A series of r2SCAN calculations in GPAW was undertaken to establish the pressure at which the Fermi velocity of Pt (fcc) lies within 0.010 ×10⁵ m/s of 4.343 ×10⁵ m/s. The runs are restricted to 0, 3, 6 and 12 GPa, and no other settings are available.

The initial run was made at 12 GPa and produced 4.535 ×10⁵ m/s. The first run used the setting at one end of the range, and its value came out too high. That leaves only the settings on one side, so 6 GPa is tried next. It gives 4.412 ×10⁵ m/s. On a straight-line estimate through the last two results, the target lies at about 2.6 GPa. The next run was therefore made at 3 GPa, the nearest possible setting, and gave 4.348 ×10⁵ m/s. This value agrees with the target of 4.343 ×10⁵ m/s within the tolerance, and the search ends here.